## Finding the strain along [100] under uniaxial stress that gives Li4BrCl3 (Cmmm) a chosen band gap

At which strain along [100] under uniaxial stress does the band gap of Li4BrCl3 (Cmmm) reach 5.38 eV, within 0.01 eV? Calculations with revPBE in VASP 6.6.1 answer this. The search is limited to the settings -3, -2, -1 and 0 %, since runs are possible there and nowhere else.

The first run, at -1 %, gives 5.43 eV. The value lies above the target. Since the direction is not yet known, a second run follows at -3 %. It gives 5.52 eV.

By a linear estimate from the last two runs, the target lies at about +0.1 %. The next run uses the nearest setting, 0 %, and gives 5.38 eV. That lies within the tolerance around the target of 5.38 eV. The search stops here.